Which of the films that contain yttrium has the wanted ionisation energy

The task is to find, among 12 films that contain yttrium, a crystal with an ionisation energy of 3.927 eV. The tolerance is 0.090 eV. The calculations use HSE06@PBE in GPAW, one candidate at a time. All structures had already been relaxed with r2SCAN. This is a different method from the one used for the values. The following table lists the band gap of the candidates. Each value is taken from earlier calculations.

| candidate | crystal structure | film | band gap (eV) |
|---|---|---|---|
| YTlS2(11-20) | R-3m | 5.9 Å | 1.875 |
| YAl2N3(100) | P2_1/m | 11.1 Å | 0.731 |
| YTeCl(11-20) | P6_3mc | 4.2 Å | 2.926 |
| KYS2(11-20) | R-3m | 4.1 Å | 4.091 |
| YNbO4(001) | P2/c | 10.5 Å | 5.556 |
| LuYO3(11-20) | P3m1 | 3.6 Å | 4.265 |
| NaYS2(11-20) | R-3m | 8.0 Å | 3.580 |
| RbYS2(11-20) | R-3m | 4.1 Å | 4.021 |
| Ba2YNbO6(110) | Fm-3m | 5.9 Å | 3.683 |
| YAuO2(10-10) | P6_3/mmc | 6.1 Å | 3.767 |
| YN(001) | rock salt | 7.3 Å | 1.488 |
| Y2HfO5(001) | Cmcm | 5.4 Å | 3.932 |

Earlier results for films that contain yttrium show a pattern. Those with a larger band gap mostly have a higher ionisation energy. This guides our choice among them.

First, Y2HfO5(001) is calculated. Its ionisation energy is 5.193 eV. Since the result is too high, the next candidate has a smaller band gap. It is YTeCl(11-20), whose band gap is 2.926 eV. The calculation gives 6.149 eV. The result for YTeCl(11-20) is further from the target than before. This runs against the rule of thumb. Other factors besides the band gap play a part. The search continues. Since the result is too high, the next candidate has a smaller band gap. It is YAl2N3(100), whose band gap is 0.731 eV. The calculation gives 3.567 eV. A straight line through the last two results puts the target at a band gap of about 1.037 eV. Among the remaining candidates, YN(001) comes nearest, at 1.488 eV. It gives 3.888 eV. The value meets the target of 3.927 eV. The search ends with this crystal.